**The share of Ga replaced by Al at which Ga6PN5 (Cm) attains a specified volume per atom**

The aim is to find the share of Ga replaced by Al at which Ga6PN5 (Cm) attains a volume per atom of 11.888 Å³ (tolerance 0.050 Å³). Calculations with SevenNet-l3i5 in SevenNet 0.13.0 are used to answer this. Results can be obtained at 0, 33.3, 50, 83.3 and 100 %. Intermediate or additional settings are not available.

The first run, at 33.3 %, gives 12.547 Å³. The first value lies above the target. To determine which way to proceed, a second calculation is made at 0 %, giving 12.862 Å³. The value moved further from the target, so the other side is tried: at 50 %, the value is 12.362 Å³. The straight line through the previous two results meets the target at about 97 %. Taking the nearest available setting, 100 %, the value obtained is 11.853 Å³. With this result inside the tolerance, the search stops.